**Al3GaSb4 (P-43m): finding the biaxial strain in the (001) plane that gives the wanted density**

Our target is a density of 4.601 g/cm³ for Al3GaSb4 (P-43m), within 0.009 g/cm³. We vary the biaxial strain in the (001) plane and calculate each setting with PBEsol in ABINIT. We restrict the search to -2, -1, 0, +1 and +2 %, since the setup allows runs at these settings only.

The first run, at 0 %, gives 4.555 g/cm³. The current value is too low, and stretching a crystal usually lowers its density. The next run therefore uses -2 % and returns 4.653 g/cm³. A straight line through the last two runs reaches the target at about -0.9 %. The nearest available setting is -1 %, and it gives 4.603 g/cm³. That meets the tolerance, and the search for 4.601 g/cm³ ends here.

The next table summarizes all runs described above, in the order in which we carried them out.

| strain (%) | density (g/cm³) |
|---|---|
| 0 | 4.555 |
| -2 | 4.653 |
| -1 | 4.603 |